The question now is which of 10 crystals of three elements has a minimum direct gap of 1.969 eV, to within 0.060 eV. I calculate the minimum direct gap with PBE+D3(BJ) in the unnamed plane-wave code, one candidate at a time.

From earlier calculations I already know the formation energy of each candidate:

```
candidate         formation energy (eV/atom)
LiHO (R3m)                            -1.563
WMoS4 (Pm)                            -0.991
SiGeN2 (P3m1)                         -0.508
Ta2Mo2O11 (R-3m)                      -2.376
ScNbS4 (I-4)                          -1.127
Y2SeS2 (P-3m1)                        -1.652
La2I3Cl3 (Amm2)                       -2.204
InBiSe3 (R3m)                         -0.448
CrTeO6 (Pm)                           -1.061
Mo4Se7S (Pm)                          -0.720
```

Earlier results tell me that, for crystals of three elements, the minimum direct gap mostly goes down when the formation energy goes up. This guides which candidate I try next.

Starting with CrTeO6, I get 1.233 eV. The result is too low. The next candidate should have a lower formation energy, so I take LiHO, with -1.563 eV/atom, and obtain 4.959 eV. From a linear estimate based on the last two results, the target should lie near a formation energy of -1.160 eV/atom. The closest remaining candidate is ScNbS4 (-1.127 eV/atom). It gives 1.983 eV. The result for ScNbS4 is 1.983 eV, which meets the target of 1.969 eV after three runs.